Target: a mean nearest-neighbour distance of 2.4222 Å for W2SeS3 (Cm), within 0.0010 Å, reached by adjusting the biaxial strain in the (100) plane. Method: PET-OMAD-S+D3(BJ), in UPET 0.3.1. Within this protocol, a run can be made at each of -2, -1, 0, +1 and +2 %, and at no setting outside this list.

A first calculation at 0 % returns 2.4081 Å. The present result is too low, and stretching a crystal usually moves its atoms apart. This points to +1 % as the next setting. There the value comes out at 2.4150 Å. From the last two results a linear estimate of +2.0 % follows. The nearest available setting to this is +2 %, which gives 2.4220 Å. This value satisfies the tolerance, so the protocol stops at this point.